Question: at which pressure does the band gap of GaAs (wurtzite) reach 0.258 eV, within 0.010 eV? Calculations with PBE in GPAW 26.7.0 are used to find out. The available settings are 0, 0.5, 1 and 2 GPa, and no others can be run.

First run at 2 GPa: 0.362 eV. Too high on the first run, which already used an extreme setting. The remaining choices all lie on one side. Trying 0.5 GPa: 0.203 eV.

A straight line through the last two runs reaches the target at about 1.02 GPa. The nearest available setting is 1 GPa, which gives 0.257 eV. That is within the tolerance of the target, so the search stops here.